## Crystals that contain palladium: selection by mean nearest-neighbour distance

Calculations with BEEF-vdW in VASP are made for one candidate at a time to find which of 13 crystals that contain palladium has a mean nearest-neighbour distance of 2.8612 Å to within 0.0200 Å.

The table below gives the mean atomic mass of every candidate, known in advance.

```
candidate       structure  mean atomic mass (u)
CuPd2Ge           Heusler                    87
AuPd3              I4/mmm                   129
TaPd               P4/mmm                   144
Pd3Sn               Fm-3m                   109
Ti3Pd               Pm-3n                    63
Ti4Pd3PtGe4         P-43m                    83
Pd2B                 Pnnm                    75
Ta2Ni5Pd5            Pmmm                    99
AlPd3              I4/mcm                    87
InCuPd2           Heusler                    98
TiPdGe       half-Heusler                    76
NiPdGe             P4/nmm                    79
V3Pd2              I4/mmm                    73
```

In earlier results for crystals that contain palladium, mean atomic masses and mean nearest-neighbour distances mostly moved in the same direction: a higher mean atomic mass, a larger mean nearest-neighbour distance. This trend guides the selection here. Run 1: AlPd3, 2.5943 Å. Since the result is below target, AuPd3 is chosen for its higher mean atomic mass of 129 u. It gives 2.8505 Å. This crystal meets the target, and no further candidates need to be checked.